Which of these 11 crystals that contain indium has a minimum direct gap of 1.75 eV, within 0.05 eV? The minimum direct gap is calculated with B1WC in VASP, one candidate at a time. The structures used here come from an earlier relaxation with r2SCAN. For every candidate, the mean atomic mass is known in advance. Here it is:

| candidate | mean atomic mass (u) |
|---|---|
| AlIn2SbP2 (P3m1) | 73.39 |
| Al2InBiP2 (Cm) | 73.29 |
| AlGa4In3N8 (Pm) | 47.65 |
| Ga2InAs3 (Imm2) | 79.84 |
| Ga2InP3 (Imm2) | 57.86 |
| Ga2InN3 (Imm2) | 49.38 |
| AlIn2AsP2 (P3m1) | 65.58 |
| AlIn3P3N (P3m1) | 59.80 |
| Al2InSbP2 (Cm) | 58.75 |
| Al2InAsP2 (I-4m2) | 50.94 |
| GaIn3P4 (P3m1) | 67.26 |

Among crystals that contain indium, a higher mean atomic mass has mostly gone with a smaller minimum direct gap in earlier results. That is a useful guide for picking the next candidate.

A first calculation for AlIn3P3N yields a minimum direct gap of 0.24 eV. To bring the value up, a crystal with a lower mean atomic mass is needed. Ga2InN3, with a mean atomic mass of 49.38 u, gives 1.76 eV. This crystal is within the tolerance, and the search is complete.